Reaching a target mean nearest-neighbour distance for InCdCuO3 (P3m1) by varying the pressure

At which pressure does the mean nearest-neighbour distance of InCdCuO3 (P3m1) reach 2.188 Å, within 0.003 Å? We answer this with r2SCAN calculations in VASP 6.6.1. The calculations are limited to a fixed set of settings, namely 0, 5, 10, 15 and 20 GPa.

We start at 0 GPa, which gives 2.202 Å.

It is well established that pressure usually brings the atoms closer together. With the current value too high, the sensible next choice is 10 GPa, and it yields 2.173 Å.

A straight line through the last two runs reaches the target at about 4.8 GPa. The nearest available setting is 5 GPa, which gives 2.187 Å.

This is close enough to the target of 2.188 Å, within the tolerance, and the search ends after three runs.